# Finding the biaxial strain in the (010) plane that gives TiReMo2S8 (Pmm2) a chosen mean nearest-neighbour distance

We look for the biaxial strain in the (010) plane at which the mean nearest-neighbour distance of TiReMo2S8 (Pmm2) reaches 2.388 Å, within 0.001 Å, using PBE+D3(BJ) in the unnamed code. Any run has to use one of -1, -0.5, 0, +0.5 and +1 %.

Starting at +1 %, the calculation yields 2.396 Å. The value so far is too high. Since stretching a crystal usually moves its atoms apart, the next run uses 0 %, which gives 2.390 Å. Next, a linear estimate: about -0.33 %. The nearest available setting is -0.5 %, and it gives 2.388 Å. This lies within the tolerance of the target, so the search ends after three runs.

The following table gives each run in turn, from first to last.

```
strain (%)  mean nearest-neighbour distance (Å)
1                                         2.396
0                                         2.390
-0.5                                      2.388
```